# Searching films with (110) faces for a wanted surface energy

This entry records a search among 10 films with (110) faces for a surface energy of 3.49 J/m², within 0.07 J/m². I run LDA in the unnamed plane-wave code for one candidate at a time.

I list the mean nearest-neighbour distance of each candidate here, as known from earlier calculations.

| candidate | crystal structure | film | mean nearest-neighbour distance (Å) |
|---|---|---|---|
| MgV2O6(110) | C2/m | 9.6 Å | 1.73 |
| GaSb(110) | zinc blende | 4.3 Å | 2.58 |
| Ni3Sn2Sb2(110) | C2/m | 11.3 Å | 2.49 |
| InSb(110) | zinc blende | 4.6 Å | 2.75 |
| BN(110) | zinc blende | 11.5 Å | 1.52 |
| NiCu2(110) | fluorite | 9.4 Å | 2.29 |
| NiSiAs(110) | half-Heusler | 3.9 Å | 2.28 |
| PbTe(110) | rock salt | 18.1 Å | 3.06 |
| K3Sb(110) | Fm-3m | 8.7 Å | 3.38 |
| Ti2Ag(110) | I4/mmm | 12.1 Å | 2.73 |

In earlier results for films with (110) faces, the mean nearest-neighbour distance and the surface energy mostly move in opposite directions, with a larger mean nearest-neighbour distance usually meaning a lower surface energy. This guides my choice.

1. For Ti2Ag(110), the first candidate, I get 2.20 J/m².
2. The value falls short, so the next candidate is MgV2O6(110), with the smaller mean nearest-neighbour distance of 1.73 Å. I get 0.86 J/m².
3. MgV2O6(110) did not behave as the rule of thumb predicts and moved the value away from the target. I conclude that the mean nearest-neighbour distance is not everything and continue. To bring the value up I go to a smaller mean nearest-neighbour distance: BN(110) at 1.52 Å gives 3.48 J/m².

So this is the one, found after three runs.